Which of 8 crystals of space group R-3m that contain selenium has an elastic constant C33 of 103.42 GPa, within 2.00 GPa? The elastic constant C33 is calculated one candidate at a time with LDA in SIESTA 5.4.2.

For each candidate, the volume per atom from earlier calculations is shown in the table.

| candidate | volume per atom (Å³) |
|---|---|
| Ge2SeS | 20.42 |
| Pb2TeSe | 30.52 |
| Sn2TeSe | 28.42 |
| Bi4Te3Se3 | 30.32 |
| CaPbSe2 | 26.54 |
| InAgSe2 | 21.43 |
| Sc2Te2Se | 25.29 |
| MgPbSe2 | 24.12 |

Earlier results for crystals of space group R-3m that contain selenium show that those with a larger volume per atom mostly have a lower elastic constant C33. This guides the choice.

Sc2Te2Se is calculated first. The elastic constant C33 is 65.77 GPa. The result falls short of the target. We move to Ge2SeS, with a smaller volume per atom of 20.42 Å³, and get 116.57 GPa. From a straight line through the last two points, the target lies near a volume per atom of 21.68 Å³. We take InAgSe2, at 21.43 Å³, and get 109.26 GPa. Too high. Next is MgPbSe2, whose volume per atom is larger at 24.12 Å³. The result is 102.27 GPa. This crystal matches the target. No further candidates are needed.